## Tuning the volume per atom of BaZrO3 (cubic perovskite) by strain along [111] under uniaxial stress

Problem: find the strain along [111] under uniaxial stress for which the volume per atom of BaZrO3 (cubic perovskite) equals 14.69 Å³ within a tolerance of 0.02 Å³. Calculations use PBEsol in VASP. Consider only -2.4, -1.2, 0, +1.2 and +2.4 %, since runs at any other setting are not possible here.

The run at 0 % returns 14.72 Å³.

The current result is too high. It is known that stretching a crystal usually gives it more volume. The search therefore moves to -2.4 %, which gives 14.56 Å³.

Between -2.4 % and 0 % the value passes the target, so the next setting is -1.2 %. The result is 14.64 Å³.

The search ends without a setting that meets the target 14.69 Å³. The results for the neighbouring settings -1.2 % and 0 % bracket it, yet both lie outside the tolerance. Setting 0 % comes closest, with 14.72 Å³. By linear interpolation, the target would be reached at about -0.5 %.